## A search among crystals that contain tin for a given minimum direct gap

We calculate the minimum direct gap of 13 crystals that contain tin one after the other with r2SCAN in VASP, until a value lies within 0.100 eV of 3.146 eV. Before the property calculations, each structure was relaxed with PBEsol. Already available is the mean atomic mass of every candidate, as shown below.

| candidate | structure | mean atomic mass (u) |
|---|---|---|
| SnO2 | I-42d | 50 |
| HfSiSnO6 | P1 | 47 |
| Ge3Sn3N8 | Pm | 49 |
| Y3Sn6N11 | P4bm | 57 |
| Ti2SnO6 | C222 | 34 |
| ZrHfSn2O8 | Pm | 53 |
| CsTlSnF6 | P3m1 | 63 |
| KSn2BiO6 | Amm2 | 58 |
| Ca2SnO4 | Pbam | 38 |
| SrCaSn | Pnma | 82 |
| HfSnO4 | Cmmm | 60 |
| Ge3SnTe4 | Pm | 106 |
| Ca2TiSnO6 | Pmm2 | 34 |

The search draws on a trend seen earlier for crystals that contain tin: a higher mean atomic mass mostly comes with a smaller minimum direct gap.

1. For CsTlSnF6, the first candidate, the minimum direct gap comes out at 5.645 eV.
2. Since the value is above the target, the next candidate has a higher mean atomic mass: Ge3SnTe4 at 106 u, giving 0.199 eV.
3. A linear estimate from the last two results points to a mean atomic mass near 83 u. The closest remaining candidate is SrCaSn, at 82 u, with 0.522 eV.

With three runs completed, the results and the guiding rule narrow the mean atomic mass of the wanted crystal to the range from 63 u to 82 u. The candidate list contains no untried crystal in this range, so the search ends here. The nearest result was 5.645 eV, for CsTlSnF6.